At which biaxial strain in the (11-20) plane does the density of In2Se3 (P6_1) reach 5.52 g/cm³, within 0.01 g/cm³? We answer this with PET-OMAD-S calculations in UPET. Runs can be performed at -2.25, -1.5, -0.75 and 0 %, but not at any intermediate setting.

Starting at -2.25 %, we obtain 5.58 g/cm³.
Because stretching a crystal usually lowers its density, a value that is too high points toward -0.75 %. That run gives 5.47 g/cm³.
The last two runs suggest, on a straight line, a setting of about -1.43 %. We use -1.5 % and get 5.52 g/cm³.
The result falls within the tolerance, and no further runs are needed.

The runs are gathered in the table that follows, in the order they were performed.

```
strain (%)	density (g/cm³)
-2.25	5.58
-0.75	5.47
-1.5	5.52
```